To find the biaxial strain in the (0001) plane at which the minimum direct gap of Al2GaInO6 (R3) is 3.179 eV, within 0.030 eV, I ran a series of calculations with PBEsol in VASP. Runs are possible only at -1.5, -0.75, 0, +0.75 and +1.5 %, so that is the set of settings to choose from.

My starting point was 0 %, and the result there was 3.333 eV. Since the result was too high and one point alone gives no direction, I added a run at -1.5 %, which came out at 3.453 eV. The last two runs, joined by a straight line, point to about +1.93 %. I ran the nearest setting available, +1.5 %, which came out at 3.088 eV. On a straight line through the previous two points the target falls at about +0.75 %. Taking the nearest setting, +0.75 %, gave 3.244 eV. No setting reached the target in the end. +0.75 % and +1.5 % are neighbours among the available settings, and 3.179 eV lies between their results, yet neither result falls within the tolerance. The closer of the two is +0.75 %, with 3.244 eV, and a straight line between them reaches the target at about +1.06 %.